We searched 15 crystals of space group Cm for a band gap of 0.9 eV within 0.1 eV, calculating one candidate at a time with RPBE+D3 in GPAW 26.7.0. Structures were relaxed beforehand with PBE. The mean atomic mass is already known for all candidates:

| candidate | mean atomic mass (u) |
|---|---|
| Al2AsP | 40 |
| Al3Ga3Sb2As4 | 69 |
| Sb2Te2Se | 116 |
| GaAl3N4 | 26 |
| AlGa2In2Sb5 | 100 |
| AlGa3Se6 | 71 |
| In2AsP | 84 |
| Na3LiC2O6 | 16 |
| Ga2AsP | 61 |
| Al6GaBN8 | 22 |
| Si4GeC5 | 25 |
| AlGa3S6 | 43 |
| Al3In2As3P2 | 60 |
| Al3GaInAs3P2 | 55 |
| Al3Ga3Bi2As4 | 84 |

The choice is guided by earlier results for crystals of space group Cm: where the mean atomic mass is higher, the band gap is mostly smaller.

1. First up is Al2AsP: 1.5 eV.
2. Above the target, hence Al3GaInAs3P2 next, whose mean atomic mass of 55 u is higher. Result: 1.5 eV.
3. Too high. Next is Al3Ga3Sb2As4, with the higher mean atomic mass of 69 u, giving 0.6 eV.
4. A linear estimate from the last two results points to a mean atomic mass near 64 u, so we take Ga2AsP (61 u), the nearest remaining, and get 0.9 eV.

This lies close enough to the target of 0.9 eV, which makes this crystal the answer.